Screening crystals of two elements for a chosen density of states at the Fermi level

Goal: among 10 crystals of two elements, find one whose density of states at the Fermi level is 0.854 states/eV per atom within 0.020 states/eV per atom. Calculations use LDA in GPAW 26.7.0, one crystal at a time. Geometries were taken from an earlier relaxation with PBE+D3(BJ). For all candidates, the mean atomic mass is known in advance:

| candidate | structure | mean atomic mass (u) |
|---|---|---|
| GaSe | P6_3/mmc | 74 |
| GaTe | rock salt | 99 |
| GaTe | P6_3/mmc | 99 |
| In2Te3 | R-3m | 122 |
| InS | P6_3/mmc | 73 |
| HfCl3 | P-31m | 71 |
| ZrCl | R-3m | 63 |
| YCl | R-3m | 62 |
| InS | NiAs type | 73 |
| ZrCl3 | P-31m | 49 |

We use a trend from earlier results for crystals of two elements: where the mean atomic mass is higher, the density of states at the Fermi level is mostly lower.

The search begins with ZrCl. The result is 0.305 states/eV per atom. Since the result is too low, the next candidate has a lower mean atomic mass: ZrCl3, at 49 u, giving 0.868 states/eV per atom. This crystal is the one we were looking for.